Our question is this: which share of Se replaced by S brings the band gap of NbSe2Br2 (C2/m) to 1.4 eV, to within 0.1 eV? To find out, we run calculations with PBE in PySCF. Before these calculations, the crystal structures had been relaxed with a different method, PBE+D3(BJ). For this question, the runs are limited to 0, 25, 50, 75 and 100 %. Other settings cannot be computed here.

We start at 50 % and get 1.0 eV.

That is too low, and one run alone does not tell us which way to go, so we make a second run at 100 %. It gives 1.4 eV. Good, that lies within the tolerance of the target value. The search ends here.